**Looking through crystals that contain bismuth for a suitable band gap**

Using GPAW 26.7.0 with r2SCAN, the band gap is calculated for one candidate at a time, to find which of 11 crystals that contain bismuth has a value of 2.754 eV, within 0.100 eV. For the relaxation of the crystal structures, PBEsol was used, a different method from the one behind these values. The mean atomic mass of each candidate is already known and is listed in the table below.

```
candidate  structure  mean atomic mass (u)
Al2GaBiO6         Pm                    43
GaInBiP           Cm                   106
KNa2BiF6       Fm-3m                    41
Hg3Bi          Fm-3m                   203
NiBi2           P31m                   159
TiRuBi2O6        R-3                    66
Re3Bi2S3       P-62m                   134
AgBiO2          R-3m                    87
LiTl2Bi      Heusler                   156
Li2NbBiO6       Amm2                    41
BiVO4         I4_1/a                    54
```

For crystals that contain bismuth, previous calculations suggest that a higher mean atomic mass usually goes together with a smaller value of the band gap. The search made use of this trend.

The first candidate is GaInBiP, and its band gap comes out as 0.000 eV.

This is too low, so the next candidate has a lower mean atomic mass: KNa2BiF6, with 41 u. It gives 3.793 eV.

A linear estimate points to a mean atomic mass of about 59 u. Among the remaining crystals, BiVO4 is closest (54 u). For it, 2.296 eV is found.

The last two results give a straight line. The target lies at a mean atomic mass of about 50 u. Of the candidates left, Al2GaBiO6 is closest (43 u). It gives 2.693 eV.

This result is close enough to the target of 2.754 eV, so the search ends with this crystal after four runs.